This section determines the share of As replaced by P for which AlGa4Sb2As3 (Cm) has a formation energy of -0.2971 eV/atom, with a tolerance of 0.0010 eV/atom. The calculations were done with VASP at the PBE level. Calculations are available only at the following settings: 0, 33.3, 66.7 and 100 %.

Run 1 at 0 % gives -0.2726 eV/atom. The first run used a setting at one end of the range, and its result was too high. Only settings on one side of it remain, so 33.3 % is run next. It gives -0.2768 eV/atom.

The change was in the right direction but too small. A run further on, at 100 %, yields -0.2968 eV/atom. This meets the target of -0.2971 eV/atom within the tolerance, and the search stops here.

The table below gives the complete sequence of runs.

| share replaced (%) | formation energy (eV/atom) |
|---|---|
| 0 | -0.2726 |
| 33.3 | -0.2768 |
| 100 | -0.2968 |